Take Si7C (P3m1). Which pressure gives it a volume per atom of 16.8 Å³, to within 0.1 Å³? We'll find out by running PET-OMat-S in UPET 0.3.1. The choices are 0, 1.5, 3 and 6 GPa. Those are the only settings we can run.

Let's begin at 0 GPa. We get 17.8 Å³. Our value is too high. Because pressure lowers the volume per atom, the next step is 3 GPa. It gives 17.3 Å³.

Put a straight line through those two points. The target sits at roughly 6.0 GPa. We run 6 GPa, the nearest setting, and get 16.8 Å³. That is close enough to 16.8 Å³. The search is done after three runs.